The question was which of 10 crystals that contain selenium has a mean nearest-neighbour distance of 2.5571 Å, within 0.0100 Å. I calculated the mean nearest-neighbour distance one candidate at a time with LDA in CP2K. For guidance I had the mean atomic mass of all candidates already, as in this table.

| candidate | mean atomic mass (u) |
|---|---|
| In4Te2SeS (Fmm2) | 103.19 |
| InAgSe2 (P3m1) | 95.16 |
| AlInSe2 (I4/mcm) | 74.94 |
| GaInTeSe (P3m1) | 97.78 |
| Mg4Bi2Se (P4/mmm) | 84.88 |
| BiSbSe3 (R3m) | 113.53 |
| Cd3TeSe2 (P3m1) | 103.80 |
| SnPbSe2 (Pmm2) | 120.96 |
| SnSeS (P-3m1) | 76.58 |
| ZnSe2 (CdI2 type) | 74.44 |

The guide here was a trend from earlier results for crystals that contain selenium, in which a higher mean atomic mass mostly comes with a larger mean nearest-neighbour distance. The first candidate was SnPbSe2, and its mean nearest-neighbour distance came out as 2.9240 Å. Since the result was too high, I moved to a crystal with a lower mean atomic mass, SnSeS (76.58 u), and got 2.6292 Å. The value was above the target. Going to a lower mean atomic mass meant ZnSe2, at 74.44 u, which gave 2.5530 Å. That puts it within the tolerance, so I stopped the search with this crystal.